For SnSe2 (CdI2 type), the question is which number of layers yields an ionisation energy of 6.41 eV, within 0.01 eV. The answer is sought through HSE06@PBE calculations performed with GPAW 26.7.0. All calculations start from geometries previously relaxed with PBE+D3(BJ). The runs were restricted to 1, 2, 3 and 5 layers, and no other settings can be evaluated.

The search begins at 5 layers, which gives 6.24 eV. An extreme setting was used for the first run, and the resulting value fell short of the target. The remaining settings all lie on one side of it. Of these, 3 layers came next and gave 6.34 eV.

The direction was correct, though the step was too small. At 1 layer, further on, the value is 6.41 eV. With this result inside the tolerance, the search stops.